**Biaxial strain in the (001) plane as a handle on the volume per atom of SiC (zinc blende)**

Using PBE+D3(BJ) in CP2K, we vary the biaxial strain in the (001) plane for SiC (zinc blende) until its volume per atom comes to 10.170 Å³, within 0.010 Å³. The set of possible settings is limited to -0.5, 0, +0.5 and +1 %.

At +0.5 %, the first result is 10.313 Å³. So far the result is too high, and stretching a crystal usually gives it more volume. That points to -0.5 % as the next setting. It gives 10.176 Å³. This meets the target of 10.170 Å³ within the tolerance, so no further runs are needed. In total the search took two runs.